The aim is to identify, among 10 crystals that contain zirconium, one with an effective hole mass of 0.626 mₑ within 0.030 mₑ, and to this end the candidates are calculated one at a time with r2SCAN in VASP 6.6.1. The calculations start from crystal structures that had already been relaxed with r2SCAN+D3(BJ).

Earlier calculations have already provided the minimum direct gap for every candidate, and these values are collected below.

| candidate | minimum direct gap (eV) |
|---|---|
| ZrMo2O8 (C2/m) | 3.5 |
| ZrPtS4 (P2/m) | 1.1 |
| Zr2HfS6 (P-3m1) | 1.8 |
| ZrS2 (CdI2 type) | 1.8 |
| ZrHf4Se10 (C2/m) | 1.1 |
| ZrTiSe2S2 (P3m1) | 0.4 |
| ZrHf2Se2S4 (C2/m) | 1.2 |
| ZrNCl (R-3m) | 2.5 |
| ZrHfSe2S2 (Cm) | 0.9 |
| ZrSn2SeS5 (P3m1) | 1.5 |

For crystals that contain zirconium, earlier results indicate that a larger minimum direct gap mostly comes with a larger effective hole mass. This relation is used to direct the search.

The search opens with ZrMo2O8, for which the effective hole mass comes to 2.248 mₑ.

The result is too high, so a candidate with a smaller minimum direct gap is needed, and ZrHfSe2S2, at 0.9 eV, gives 0.336 mₑ.

Drawing a straight line through the two most recent results places the target near a minimum direct gap of 1.3 eV, so ZrHf2Se2S4, the closest of those left at 1.2 eV, is calculated next and yields 0.715 mₑ.

Because the value exceeds the target, ZrPtS4 is tried next, since its minimum direct gap of 1.1 eV is smaller. It returns 0.638 mₑ.

With this result, the crystal in question is identified as the one that was sought, after four runs in total.